Among 11 crystals of space group P-6m2, the workflow searches for one with a minimum direct gap of 4.04 eV within 0.08 eV. The minimum direct gap is obtained from PBE0@PBE calculations in GPAW, one candidate at a time. Before these calculations, the structures had been relaxed with a different method, r2SCAN.

The mean atomic mass of each candidate is already known and is listed below.

| candidate | mean atomic mass (u) |
|---|---|
| CsCa4AsO3 | 46.24 |
| La2HfS2N2 | 78.35 |
| Ba2TlPCl2 | 96.82 |
| Lu2BeP2S | 75.49 |
| Ca2ZnO3 | 32.26 |
| Ba2Li2CS | 55.44 |
| Mg2ZnO3 | 27.00 |
| NaCa4AsO3 | 34.02 |
| KCa4AsO3 | 35.81 |
| RbCa4AsO3 | 40.97 |
| Y2BeP2S | 46.81 |

For crystals of space group P-6m2, earlier results indicate that the minimum direct gap is mostly smaller where the mean atomic mass is higher. The search uses this to decide which candidate to try. For the first candidate, Lu2BeP2S, the calculation gives 2.94 eV. To bring the value up, the next candidate should have a lower mean atomic mass. The choice is CsCa4AsO3, at 46.24 u, which gives 3.33 eV. Since the value is too low, a candidate with a lower mean atomic mass is chosen next. This is Mg2ZnO3, whose mean atomic mass is 27.00 u, and its result is 4.99 eV. From the last two points, a straight line predicts a mean atomic mass of roughly 38.01 u. The nearest remaining crystal is KCa4AsO3, with 35.81 u. It yields 3.00 eV. By a straight line through the two latest results, the target lies near a mean atomic mass of 31.21 u. So next is Ca2ZnO3, at 32.26 u: 4.01 eV. The search is complete after five runs, because this crystal matches the target within the tolerance.